We determine the biaxial strain in the (010) plane at which the strain normal to the plane of ScNbO4 (Cmmm) reaches 0.580 % within 0.100 %, using PBE calculations in VASP. Calculations are available only at the following settings: -2.4, -1.2, +1.2 and +2.4 %.

The search starts at -2.4 %, giving 1.156 %.

The current value is too high. Since a crystal that is stretched in a plane usually gets thinner across it, the next run uses -1.2 % and gives 0.580 %.

As this is within tolerance of the target value, no further runs are needed.